Task: find which of 12 films that contain nitrogen has an ionisation energy of 5.67 eV, within 0.10 eV. Ionisation energy is calculated one candidate at a time with optB88-vdW in SIESTA. Before the calculations, each structure was relaxed with PBE. The candidates and their band gaps, from earlier calculations:

```json
[
  {"candidate": "Sc3InN4(010)", "crystal structure": "C2/m", "film": "6.5 Å", "band gap (eV)": 0.96},
  {"candidate": "GaN(10-10)", "crystal structure": "wurtzite", "film": "5.6 Å", "band gap (eV)": 1.80},
  {"candidate": "ScAlGaN3(010)", "crystal structure": "Imm2", "film": "8.8 Å", "band gap (eV)": 1.96},
  {"candidate": "MgHfN2(110)", "crystal structure": "I-42d", "film": "8.6 Å", "band gap (eV)": 1.33},
  {"candidate": "MgSiN2(010)", "crystal structure": "Pna2_1", "film": "9.7 Å", "band gap (eV)": 2.98},
  {"candidate": "Ca3BN3(110)", "crystal structure": "P4/mmm", "film": "12.6 Å", "band gap (eV)": 0.84},
  {"candidate": "AlGa2As2N(010)", "crystal structure": "Imm2", "film": "7.7 Å", "band gap (eV)": 0.21},
  {"candidate": "Lu2In3N5(010)", "crystal structure": "Immm", "film": "9.5 Å", "band gap (eV)": 0.19},
  {"candidate": "ZnSiN2(11-20)", "crystal structure": "R3m", "film": "7.6 Å", "band gap (eV)": 1.28},
  {"candidate": "ScN(001)", "crystal structure": "rock salt", "film": "4.5 Å", "band gap (eV)": 0.55},
  {"candidate": "InN(10-10)", "crystal structure": "wurtzite", "film": "6.2 Å", "band gap (eV)": 0.75},
  {"candidate": "Si2CN4(100)", "crystal structure": "Aea2", "film": "5.5 Å", "band gap (eV)": 3.53}
]
```

Earlier results for films that contain nitrogen show that those with a larger band gap mostly have a higher ionisation energy. This guides the choice of the next candidate. Candidate one, MgHfN2(110), yields 3.88 eV. The result is below target. Next is Si2CN4(100), with a larger band gap of 3.53 eV, giving 6.56 eV. The last two results, joined by a straight line, point to a band gap of about 2.80 eV. Next is MgSiN2(010) (2.98 eV): 5.59 eV. With this result inside the tolerance, this crystal is the answer. The search ends.